Using PBEsol in VASP 6.6.1, I search for the biaxial strain in the (001) plane at which the mean nearest-neighbour distance of FeNi6Pt (P4/mmm) equals 2.4192 Å, within 0.0080 Å. The settings at which I am able to carry out runs are -4.5, -3, -1.5 and 0 %.

I begin at 0 %, which gives 2.4651 Å. My result is too high at this point. Since stretching a crystal usually moves its atoms apart, the next setting should be -1.5 %. It gives 2.4574 Å.

The change was in the right direction, though not large enough. A run further on, at -4.5 %, yields 2.3979 Å. If I draw a straight line through the last two results, it meets the target near -3.4 %. I run the closest available setting, -3 %, and obtain 2.4356 Å. Neither -4.5 % nor -3 % gives a result within the tolerance, although the target of 2.4192 Å lies between them and no setting is available in between. The closest is -3 % with 2.4356 Å. Interpolating linearly, I estimate that the target is reached at about -3.7 %.